Finding a crystal with a chosen density of states near the Fermi level among crystals that contain strontium

Among 10 crystals that contain strontium, we look for a density of states near the Fermi level of 0.576 states/eV per atom. Anything within 0.020 states/eV per atom will do. The density of states near the Fermi level comes from rSCAN calculations in VASP, done for one candidate after another. Keep in mind where the structures come from. They were relaxed earlier with PBEsol. Below is the known mean atomic mass of each candidate.

```
candidate           mean atomic mass (u)
SrAg5 (P6/mmm)                     104.5
SrSnTe3 (P6_3/mmc)                 117.8
Sr2MoO4 (I4/mmm)                    47.9
BaSrRu2O6 (Amm2)                    52.3
SrPd5 (P6/mmm)                     103.3
CsSrFe4As4 (C2/m)                   74.4
BaSrTiNbO6 (P4mm)                   46.2
Sr2ZrOsO6 (P4/mmm)                  55.3
RbSrFe4As4 (C2/m)                   69.6
KSrFe4As4 (C2/m)                    65.0
```

We can use a trend seen in crystals that contain strontium. Those with a higher mean atomic mass mostly have a higher density of states near the Fermi level.

Our first calculation is for SrPd5. It gives 0.877 states/eV per atom. Since the value exceeds the target, the next candidate should have a lower mean atomic mass. This is RbSrFe4As4, at 69.6 u, which yields 0.571 states/eV per atom. We have found the crystal we were looking for. The search is over.